Finding the biaxial strain in the (100) plane that gives Zr2Hf3C4N (Cm) a chosen density

The question here is which biaxial strain in the (100) plane sets the density of Zr2Hf3C4N (Cm) to 11.060 g/cm³, within 0.020 g/cm³, and we answer it with PBEsol calculations in VASP. The available settings are -3, -2, -1 and 0 %, and no others.

At 0 %, the first run yields 10.564 g/cm³. So far the result is too low, and stretching a crystal usually lowers its density. The search therefore continues with −1 % and obtains 10.723 g/cm³. A linear estimate from the last two runs places the target near −3.1 %. We run at −3 %, the closest setting available, and obtain 11.051 g/cm³. This is close enough to the target of 11.060 g/cm³, which ends the search after three runs.